This search covers 11 crystals that contain tantalum. The target is a volume per atom of 16.057 Å³, within 0.300 Å³, calculated with PW91 in SIESTA 5.4.2 for one candidate at a time. The table below gives the known mean atomic mass of every candidate.

```
candidate	structure	mean atomic mass (u)
Ta2O5	Cmmm	63.13
ZrTaC2	R-3m	74.05
TaC	rock salt	96.48
TaP	WC type	105.96
Ta7W	P2/m	181.31
YTaPb2O6	Amm2	78.03
TaNb5	P2/m	107.58
LiTaO3	R3c	47.18
TiTa2WO8	Pm	60.13
TaNbAg2O6	R3	58.56
Ba2LaTaO6	R-3	69.05
```

Earlier results for crystals that contain tantalum show that those with a higher mean atomic mass mostly have a larger volume per atom. This guides the choice of candidates. The first candidate is TaNbAg2O6, whose volume per atom comes out as 12.506 Å³. The value lies below the target. The next candidate has a higher mean atomic mass: TaNb5, at 107.58 u, which gives 18.183 Å³. From a straight line through the last two points, a mean atomic mass of about 89.22 u is expected to meet the target. TaC comes closest at 96.48 u and gives 11.282 Å³. The last two results, joined by a straight line, point to a mean atomic mass near 104.16 u. The closest remaining candidate, TaP (105.96 u), gives 15.998 Å³. This matches the target of 16.057 Å³ within the tolerance, so the search is complete.